Which of 12 crystals of space group P-6m2 that contain nitrogen had a formation energy of −1.54 eV/atom, to within 0.05 eV/atom, was determined by calculating one candidate at a time with r2SCAN+SOC in the unnamed code. Earlier calculations had already given the mean nearest-neighbour distance of every candidate. These values were as follows.

```json
[
  {"candidate": "Nb4VC2N3", "mean nearest-neighbour distance (Å)": 2.1941},
  {"candidate": "ZrNbN2", "mean nearest-neighbour distance (Å)": 2.2320},
  {"candidate": "W3MoN4", "mean nearest-neighbour distance (Å)": 2.1784},
  {"candidate": "HfNb5N6", "mean nearest-neighbour distance (Å)": 2.2115},
  {"candidate": "TaNb5N6", "mean nearest-neighbour distance (Å)": 2.2069},
  {"candidate": "TaMo3N4", "mean nearest-neighbour distance (Å)": 2.1705},
  {"candidate": "ZrNb5N6", "mean nearest-neighbour distance (Å)": 2.2113},
  {"candidate": "Nb4WC2N3", "mean nearest-neighbour distance (Å)": 2.2175},
  {"candidate": "ZrMoN2", "mean nearest-neighbour distance (Å)": 2.1900},
  {"candidate": "NbMo3N4", "mean nearest-neighbour distance (Å)": 2.1694},
  {"candidate": "RuMo3N4", "mean nearest-neighbour distance (Å)": 2.1126},
  {"candidate": "ZrGeN2", "mean nearest-neighbour distance (Å)": 2.2969}
]
```

Earlier results for crystals of space group P-6m2 that contain nitrogen had shown that those with a larger mean nearest-neighbour distance mostly had a lower formation energy. This guided the choice of candidates. RuMo3N4 was calculated first and gave −0.14 eV/atom. Since the value was above the target, the search moved to a larger mean nearest-neighbour distance with ZrNbN2, at 2.2320 Å, which gave −1.57 eV/atom. This crystal met the tolerance, and the search stopped after two runs.